To identify which of 9 crystals of space group R3 reaches a density of states near the Fermi level of 0.45 states/eV per atom, within 0.03 states/eV per atom, the candidates are calculated in turn with PBEsol in FLEUR. Prior to these calculations, the structures had been relaxed with r2SCAN.

Known values of the mean atomic mass are given for all candidates in the following table.

```
candidate   mean atomic mass (u)
Al3Pd4Ge                   72.41
Co3PdSi4                   49.44
Ta3Nb3AlPt                130.45
Pd3PtSi4                   78.34
Co3PtSi4                   60.53
Al3Pd4Pb                   89.23
Ni3PtSi4                   60.44
Si7Ge                      33.65
TiW                       115.85
```

Earlier results for crystals of space group R3 show that a higher mean atomic mass mostly goes with a higher density of states near the Fermi level. This is used to guide the choice.

1. A density of states near the Fermi level of 1.34 states/eV per atom is obtained for the first candidate, Ta3Nb3AlPt.
2. As the value is too high, Ni3PtSi4 is calculated next, its mean atomic mass being lower at 60.44 u. The result is 0.39 states/eV per atom.
3. A mean atomic mass of about 64.86 u is estimated for the target by a straight line through the last two points. Co3PtSi4, with 60.53 u, comes nearest and yields 0.44 states/eV per atom.

The crystal sought is thus found after three runs.